It was to be determined at which strain along a shortest lattice vector under uniaxial stress the film height of Bi2Sb3AsTe5Se4 (single layer) comes to 7.15 Å within 0.01 Å. Calculations were performed with the unnamed plane-wave code at the LDA level. Only the settings -2.4, -1.2, 0, +1.2 and +2.4 % can be used for the runs.

The first run, at 0 %, gave 7.09 Å. The first value lies below the target. To establish which way to proceed, a second run was carried out at +2.4 %. The result was 7.02 Å. The last two results, joined by a straight line, place the target at about −2.1 %. At −2.4 %, the nearest setting available, 7.15 Å was obtained. The tolerance is met, and the search is concluded with three runs in total.